Which of 13 crystals of three elements has a band gap of 4.762 eV, within 0.200 eV? The band gap is calculated for one candidate at a time, with mBJ in VASP. Structures come from an earlier relaxation with PBEsol.

Already available for all candidates: the mean atomic mass.

```
candidate,structure,mean atomic mass (u)
TaAgO3,R-3c,67.36
MnCdTe2,Cm,105.64
Mg5ZnO6,Cmmm,23.57
ScGa5N6,Cm,39.80
SiGeO4,Pmmm,27.45
Y2TeSe2,I-4m2,92.67
HfSi3O8,C222,32.56
MgTiO3,I4/mcm,24.03
LiZnAs,half-Heusler,49.08
NaTaS3,R3c,60.02
AlGaO3,R32,28.94
Al3InO6,R3,29.18
TaNbN2,Imm2,75.47
```

Among crystals of three elements, a higher mean atomic mass mostly goes with a smaller band gap. This is known from earlier results. The search uses it to pick candidates. First: MnCdTe2. Result: 1.613 eV. That is too low. Next comes a crystal with a lower mean atomic mass: NaTaS3, at 60.02 u. It gives 1.264 eV. The result for NaTaS3 moved away from the target, against the rule of thumb. The mean atomic mass is not all that counts. The search goes on. Being too low, the last result points to a lower mean atomic mass. Mg5ZnO6, with 23.57 u, is calculated next and gives 4.615 eV. This is the crystal the search was for. The search ends.